**Searching crystals that contain tin for a given mean nearest-neighbour distance**

Among 11 crystals that contain tin, I looked for one with a mean nearest-neighbour distance of 1.98 Å to within 0.03 Å, running r2SCAN in the unnamed plane-wave code on one candidate after the other.

Every candidate has a known mean atomic mass, shown in the following table.

| candidate | mean atomic mass (u) |
|---|---|
| NiCuAgSn (F-43m) | 87 |
| GeSnPb6 (P-42m) | 179 |
| Fe2RuSn (F-43m) | 83 |
| BaSc2SnO6 (R32) | 44 |
| PtSn4 (Ccce) | 134 |
| V6AlSn (Pm-3) | 56 |
| Ge2Sn3C (P3m1) | 86 |
| SrAl2SnO6 (I-42m) | 36 |
| Ni3Sn (Fm-3m) | 74 |
| Li5Sn2 (R-3m) | 39 |
| SiGeSn (C2/m) | 73 |

For crystals that contain tin, earlier results link a higher mean atomic mass to a larger mean nearest-neighbour distance in most cases. This is used to pick the next candidate. I started with Ni3Sn and got a mean nearest-neighbour distance of 2.54 Å. Too high. The next candidate is Li5Sn2, whose mean atomic mass is lower at 39 u, and it gives 2.78 Å. The value for Li5Sn2 went away from the target despite its mean atomic mass, so that property alone does not settle it. The search goes on from here. To bring the value down, the next candidate has a lower mean atomic mass: SrAl2SnO6 (36 u). The result is 1.98 Å. This is close enough to 1.98 Å, and the search ends here after three runs.